# Films that contain indium: search for a crystal with the required ionisation energy

The objective was an ionisation energy of 5.2 eV, within 0.1 eV, from one of 9 films that contain indium. Candidates were calculated one after another in SIESTA with PBEsol+D3(BJ). The crystal structures had been relaxed with r2SCAN beforehand.

The band gap of each candidate was already known from earlier calculations and is listed below.

| candidate | crystal structure | film | band gap (eV) |
|---|---|---|---|
| Ga2InSb3(100) | I-4m2 | 4.4 Å | 0.83 |
| GaInS3(11-20) | R3c | 9.5 Å | 1.08 |
| Al2InSb3(100) | Imm2 | 8.9 Å | 0.85 |
| Al2GaInSb2P2(010) | Cm | 4.1 Å | 1.65 |
| AlIn2P2N(11-20) | P3m1 | 5.8 Å | 0.63 |
| AlIn2Sb3(100) | I-4m2 | 9.1 Å | 0.80 |
| In5Sb2AsP2(11-20) | R3m | 8.7 Å | 0.97 |
| InCdSbS(11-20) | R3m | 11.0 Å | 0.95 |
| In5Sb2P3(100) | Imm2 | 8.6 Å | 1.14 |

Previous results for films that contain indium had shown that a larger band gap was mostly accompanied by a higher ionisation energy, and the next pick was based on this. The initial candidate, AlIn2P2N(11-20), yielded an ionisation energy of 5.0 eV. To bring the value up, a larger band gap was needed. AlIn2Sb3(100), at 0.80 eV, was calculated and returned 4.6 eV. The rule of thumb failed for AlIn2Sb3(100), whose result moved further from the target. The band gap was clearly not the only influence, and the search proceeded. To bring the value up, a larger band gap was needed. In5Sb2P3(100), at 1.14 eV, was calculated and returned 4.9 eV. Since the value fell short of the target, Al2GaInSb2P2(010) was chosen for its larger band gap of 1.65 eV. The result was 5.2 eV. This crystal fulfilled the target, 5.2 eV, and the search ended after four runs.